We search for the biaxial strain in the (010) plane that sets the mean nearest-neighbour distance of TaVNi6 (Pmm2) to 2.470 Å within 0.002 Å. Each run uses PET-OMat-S in UPET. Calculations are available only at 0, +1.2, +2.4 and +3.6 %.

We start at 0 %. This gives 2.481 Å. A value that is too high results from the first, extreme setting. Only the settings on one side stay in play. +2.4 % follows and gives 2.456 Å. A linear estimate from the last two runs points to about +1.1 %. We run the closest available setting, +1.2 %. This yields 2.471 Å. The target, 2.470 Å, is thus met within the tolerance. In total the search took three runs.